Finding the biaxial strain in the (0001) plane that gives GaN (wurtzite) a chosen volume per atom

Target: a volume per atom of 11.740 Å³ for GaN (wurtzite), within 0.030 Å³. The setting to vary is the biaxial strain in the (0001) plane. All runs use PET-OMAD-S in UPET. Only 0, +1, +2 and +3 % can be used. Other settings are not available for runs.

The opening run uses 0 %. It yields 11.381 Å³. The value so far is too low. It is known that stretching a crystal usually gives it more volume. The next setting is therefore +1 %. It gives 11.557 Å³. The last two runs suggest, on a straight line, a setting of about +2.0 %. The nearest available one is +2 %. At +2 %, the value is 11.731 Å³. This lies within the tolerance. The search took three runs.

The runs above are summarized in the table below. They are listed in the sequence in which they were run.

| strain (%) | volume per atom (Å³) |
|---|---|
| 0 | 11.381 |
| 1 | 11.557 |
| 2 | 11.731 |